We want a crystal with an ionisation energy of 5.0 eV, give or take 0.1 eV, from a set of 12 films with (10-10) faces that contain sulfur. Each candidate gets its own PBEsol calculation in Quantum ESPRESSO.

Here is the band gap of each candidate, from earlier calculations.

```
candidate          crystal structure                    film  band gap (eV)
Zn4Se3S(10-10)                     –  14 Å, S at the surface          1.674
HgS(10-10)                    P6_3mc                   3.6 Å          0.750
CdPbS2(10-10)                   R-3m                   6.9 Å          1.167
ZnS(10-10)                    P6_3mc                   4.4 Å          0.773
CdHgS2(10-10)                 P6_3mc                   7.2 Å          0.765
Zr2HfS6(10-10)                 P-3m1                   8.1 Å          0.779
Zn3Te2S(10-10)                     –  11 Å, S at the surface          1.355
NaS(10-10)                     P-62m                  11.0 Å          0.162
MgZn3Cd2S6(10-10)               P31m                  17.6 Å          2.061
Cd3Se2S(10-10)                     –  11 Å, S at the surface          1.204
Sn2PbSe2S(10-10)               P-3m1                   3.6 Å          0.159
MgPb3S4(10-10)                  R-3m                   3.5 Å          0.179
```

The choice is guided by earlier results for films with (10-10) faces that contain sulfur. There, crystals with a larger band gap mostly had a higher ionisation energy. The search opens with MgZn3Cd2S6(10-10), whose ionisation energy is 6.1 eV. The result is too high. We move to Cd3Se2S(10-10), whose band gap is smaller at 1.204 eV, and get 5.8 eV. That is too high, so next is a crystal with a smaller band gap. This is HgS(10-10), at 0.750 eV, and it gives 5.1 eV. This is the one. No further candidates are needed.